The goal is the pressure at which LaNi5 (P6/mmm) has a density of 9.13 g/cm³, to within 0.04 g/cm³. Each run uses PBEsol in GPAW. The available settings are 0, 4, 8 and 16 GPa. No others can be computed.

The first setting tried is 4 GPa. It yields 8.94 g/cm³.

So far the result is too low. We know that pressure raises the density. That points to 16 GPa, which gives 9.50 g/cm³.

By a linear estimate, the target lies at about 8.1 GPa. The closest available setting is 8 GPa, and it gives 9.14 g/cm³.

That is within the tolerance, so no further run is needed. Total: three runs.